The task is to find, among 14 crystals that contain oxygen, a crystal whose transverse speed of sound is 2.0 km/s, to within 0.1 km/s. Each candidate is calculated in turn with SevenNet-l3i5 in SevenNet 0.13.0.

The mean atomic mass is already known for every candidate and is listed in the table below.

```
candidate    structure  mean atomic mass (u)
ScAlGaInO6          Cm                  35.2
ZnCdRh4O8        F-43m                  51.2
KRu2BiO6          Imm2                  54.6
Ga3InO6             R3                  42.0
HfZn4SnO8         P2/m                  49.1
YCd4PO4         P4/mmm                  63.4
Sr4ZrHfO8         P2/m                  53.4
CaHfSO2         P4/mmm                  56.5
Mg3SiO5         P4/nmm                  20.1
Mg4Zn2CdO7        C2/m                  32.3
AsNO        I2_12_12_1                  35.0
Zr3NbO8           Amm2                  41.2
MgHgGeSnO6          R3                  51.2
MgO          rock salt                  20.2
```

For crystals that contain oxygen, a higher mean atomic mass has mostly gone together with a lower transverse speed of sound in earlier results. We use this to decide which candidate to try.

1. We begin with AsNO. Its transverse speed of sound comes out as 2.6 km/s.
2. This is too high, so a crystal with a higher mean atomic mass comes next: Zr3NbO8, with 41.2 u. It gives 2.8 km/s.
3. Here the result for Zr3NbO8 went the wrong way, against what the rule of thumb suggests. The mean atomic mass is therefore not all that counts. We continue with the search. Since the value is too high, ZnCdRh4O8 is chosen next for its higher mean atomic mass, 51.2 u. It gives 2.0 km/s.

With this result the search ends: this crystal is the one that was looked for.